Reaching a target minimum direct gap in Ga2O3 (C2/m) by varying the strain along [100] under uniaxial stress

This study searches for the strain along [100] under uniaxial stress that brings the minimum direct gap of Ga2O3 (C2/m) to 3.89 eV, to within 0.01 eV, using HSE06@PBE calculations in GPAW 26.7.0. The crystal structures used here had been relaxed beforehand with PBEsol. Runs can be performed at 0, +1.5, +3 and +4.5 %, and at no settings in between.

Starting from 0 %, the first result is 4.02 eV. The opening run sat at one end of the available settings, and the value it produced was too high. The remaining candidates all lie on one side, so +3 % comes next. Its result is 3.89 eV. The result lies within the tolerance, and the search is complete after two runs.